### Screening crystals that contain sulfur by density

Looking for a density of 4.136 g/cm³ within 0.080 g/cm³ among 13 crystals that contain sulfur, calculating one candidate at a time with PBEsol in VASP 6.6.1.

We already have the mean atomic mass for all candidates, listed here:

| candidate | structure | mean atomic mass (u) |
|---|---|---|
| Ge2Sn2SeS3 | Pm | 70 |
| KMnCu3S4 | P-43m | 46 |
| AlCuTeS | I2_12_12_1 | 63 |
| Mg4Hg4Se3S5 | R3m | 81 |
| Zr2HfVS8 | Amm2 | 56 |
| Ge6SeS5 | P-3m1 | 56 |
| Zn2Cd2TeS3 | Pmmm | 72 |
| ZnCu2SnSeS3 | P1 | 61 |
| Zr2Sn2Te3SeS4 | Cm | 84 |
| ZnGa2S4 | P-42m | 48 |
| Mg3Cd3Se2S4 | Cm | 58 |
| Zn2Hg2Te3S | Pmm2 | 118 |
| GaInS3 | P6_3/mmc | 56 |

Earlier work on crystals that contain sulfur suggests a rule of thumb: where the mean atomic mass is higher, the density is mostly higher too. We follow it here.

1. The first run is Zn2Cd2TeS3, giving 6.024 g/cm³.
2. Too high, so we chose KMnCu3S4, with a lower mean atomic mass of 46 u. It gives 3.754 g/cm³.
3. From a straight line through the last two results, we'd want a mean atomic mass near 50 u. ZnGa2S4 comes nearest (48 u) and gives 3.915 g/cm³.
4. Too low, so we chose Zr2HfVS8, with a higher mean atomic mass of 56 u. It gives 4.105 g/cm³.

This one fits 4.136 g/cm³ within the tolerance, so the search ends here after four runs.